### Finding the thickness of a film with (311) faces that gives Ir (fcc) its target density of states near the Fermi level

This memo tracks a search: for Ir (fcc), what thickness of a film with (311) faces brings the density of states near the Fermi level to 1.21 states/eV per atom within 0.02 states/eV per atom? Each run uses r2SCAN in the unnamed code. The settings available for runs are 3.5, 6.9, 10.4 and 13.9 Å, and only those.

At 10.4 Å, the first result is 1.08 states/eV per atom.

Too low so far. One run is not enough to know which way to go, so a second one at 6.9 Å follows, giving 1.21 states/eV per atom.

That result is within the tolerance, which wraps up the search after two runs.